How to screen crystals that contain phosphorus for a target mean nearest-neighbour distance

In this example, the question is which of 13 crystals that contain phosphorus has a mean nearest-neighbour distance of 2.5919 Å, within 0.0090 Å. We calculate the mean nearest-neighbour distance for one candidate at a time, using PET-MAD-S 1.6 in UPET 0.3.1. The mean atomic mass of each candidate is already known, as listed in the table below.

| candidate | structure | mean atomic mass (u) |
|---|---|---|
| In8AsP7 | R3 | 76 |
| Ga3AsP2 | Cmc2_1 | 58 |
| AlGa3As2P2 | R3m | 56 |
| GaP | Pa-3 | 50 |
| TaNb3As2P2 | Cm | 84 |
| Al2GaInP4 | P-4m2 | 45 |
| Ga6SbPSe4 | C2/m | 74 |
| Al2GaInAsP3 | Amm2 | 51 |
| NaLiFe2P2 | P4mm | 34 |
| Al4In6SbAs8P | P1 | 77 |
| TaNb3AsP3 | Cm | 78 |
| Ga4SbAs2P | Amm2 | 73 |
| In3As2P | C222_1 | 88 |

Earlier results for crystals that contain phosphorus show that those with a higher mean atomic mass mostly have a larger mean nearest-neighbour distance. We can use this to guide the choice.

The first candidate is Al2GaInAsP3, and its mean nearest-neighbour distance comes out as 2.4020 Å. That falls short, so the next candidate is TaNb3As2P2, with a higher mean atomic mass of 84 u. Its result is 2.5527 Å. This is too low, so a crystal with a higher mean atomic mass is taken next: In3As2P, with 88 u. It gives 2.5894 Å. This is the crystal we were looking for, so the search is finished.